The task is to find a crystal among 12 crystals of space group P-31m whose Debye temperature is 313.11 K. A deviation of 9.00 K is allowed. We calculate one candidate after another with MACE-MPA-0 in MACE. The mean nearest-neighbour distance of each candidate was calculated earlier. The next table gives these values.

| candidate | mean nearest-neighbour distance (Å) |
|---|---|
| LaCrTeO6 | 2.031 |
| MnP2O6 | 1.783 |
| Zn2Al7 | 2.830 |
| AlIn5Ag6O12 | 2.100 |
| Mn2FeC6N6 | 1.374 |
| SrAs2O6 | 1.944 |
| CaRu2O6 | 2.015 |
| W2N | 2.122 |
| Ni2Ir7 | 2.665 |
| PbAs2O6 | 1.954 |
| PbSb2O6 | 2.088 |
| MgNi5Te6 | 2.688 |

The choice is guided by earlier results for crystals of space group P-31m. In those, the mean nearest-neighbour distance and the Debye temperature mostly move in opposite directions. A larger mean nearest-neighbour distance therefore points to a lower Debye temperature.

We start with Mn2FeC6N6. The result is 539.35 K. The last result is too high. We therefore try PbSb2O6, whose mean nearest-neighbour distance of 2.088 Å is larger. This gives 342.59 K. The last two results give a linear estimate. The target should lie at a mean nearest-neighbour distance of about 2.195 Å. Among those left, W2N is closest at 2.122 Å. It yields 329.28 K. The result is above the target. The next candidate should have a larger mean nearest-neighbour distance. We take Ni2Ir7, whose mean nearest-neighbour distance is 2.665 Å. It gives 412.94 K. Here the rule of thumb does not hold. The result for Ni2Ir7 went the wrong way. The mean nearest-neighbour distance is not the only thing that counts. We try further candidates. We are above the target. Next is Zn2Al7, with a larger mean nearest-neighbour distance of 2.830 Å. Its result is 314.28 K. The result is close enough to the target. This crystal is the answer.